Picking, from crystals that contain strontium, a crystal with a chosen formation energy

Using GPAW and LDA, the formation energy of 9 crystals that contain strontium is calculated candidate by candidate until one reaches -3.553 eV/atom within 0.100 eV/atom.

Here are the candidates together with their mean nearest-neighbour distance, taken from earlier calculations.

| candidate | mean nearest-neighbour distance (Å) |
|---|---|
| NaSrP (P-62m) | 2.952 |
| Sr2Hg (I4/mmm) | 3.324 |
| SrLaGe4 (P6/mmm) | 2.781 |
| SrAl2Ag2 (I4/mmm) | 2.748 |
| SrCuP (P6_3/mmc) | 2.591 |
| SrF2 (fluorite) | 2.450 |
| SrHfO3 (I4/mcm) | 2.156 |
| Sr2NbPbO6 (P4/mmm) | 2.180 |
| SrHfMn2Ga10 (Pmmm) | 2.547 |

Among crystals that contain strontium, earlier results show that the formation energy is mostly higher where the mean nearest-neighbour distance is larger. This rule guides the search.

A first calculation on SrHfMn2Ga10 returns -0.239 eV/atom. To bring the result down, the search picks a crystal with a smaller mean nearest-neighbour distance: SrHfO3 (2.156 Å). It gives -3.721 eV/atom. Next, a linear estimate gives a mean nearest-neighbour distance of about 2.175 Å, and Sr2NbPbO6, with 2.180 Å, is the closest candidate left. It gives -2.614 eV/atom. After three runs, the search stops. Given the results and the guiding rule, the wanted crystal should have a mean nearest-neighbour distance between 2.156 Å and 2.180 Å, yet no candidate still untried lies in that range. Of all the crystals computed, SrHfO3 came closest, with -3.721 eV/atom.